### Finding the number of layers that sets the minimum direct gap of Ge2CO2 (I-4m2)

Calculations with PBE0@PBE in GPAW 26.7.0 are used to locate the number of layers at which the minimum direct gap of Ge2CO2 (I-4m2) equals 3.63 eV to within 0.01 eV. The geometries come from a prior relaxation with r2SCAN+D3(BJ). Runs are available only at 1, 2, 3 and 5 layers.

A first calculation at 2 layers yields 3.73 eV. Since the result lies above the target and the direction of change is not yet known, a second run follows at 5 layers: 3.63 eV. With 3.63 eV at 5 layers, the target of 3.63 eV is reached after two runs.